## A target elastic constant C33 among crystals of three elements

This search runs through 17 crystals of three elements one by one. It stops at an elastic constant C33 of 130 GPa, within 10 GPa. All calculations use PET-OMat-S in UPET.

Known values of the mean nearest-neighbour distance, from earlier calculations, are as follows:

| candidate | mean nearest-neighbour distance (Å) |
|---|---|
| Ge4SnPb (P3m1) | 2.61 |
| CoNiPt (I4mm) | 2.52 |
| MnNi3Pt4 (P4mm) | 2.61 |
| Si14GeC (P3m1) | 2.28 |
| FePdRh2 (P4mm) | 2.66 |
| AlAgAu4 (P-6m2) | 2.71 |
| RbBiTe2 (R-3m) | 3.32 |
| MgMnTe2 (P3m1) | 2.77 |
| In7Pd2Sn3 (P3m1) | 2.89 |
| YIn2N3 (P-3m1) | 2.39 |
| Co2NiRh (P3m1) | 2.49 |
| Cu8Se3S5 (P3m1) | 2.27 |
| Zn6TeS5 (P3m1) | 2.38 |
| AuRhSn2 (P-3m1) | 2.74 |
| Si6GeC7 (I-4m2) | 1.90 |
| GaIn5P6 (P31m) | 2.50 |
| Co3Ni2Cu2 (I4mm) | 2.48 |

Earlier results for crystals of three elements show a trend. Those with a larger mean nearest-neighbour distance mostly have a lower elastic constant C33. This guides the choice.

The first candidate is Co2NiRh. Its elastic constant C33 comes out at 363 GPa.

Too high. RbBiTe2, with a larger mean nearest-neighbour distance of 3.32 Å, comes next. It yields 39 GPa.

Too low. In7Pd2Sn3, with a smaller mean nearest-neighbour distance of 2.89 Å, comes next. It yields 53 GPa.

The result is too low. Next is Ge4SnPb, with a smaller mean nearest-neighbour distance (2.61 Å). It gives 89 GPa.

The value lies below the target. A candidate with a smaller mean nearest-neighbour distance is needed. GaIn5P6, at 2.50 Å, gives 128 GPa.

This crystal fits the requirement. No further candidates are needed.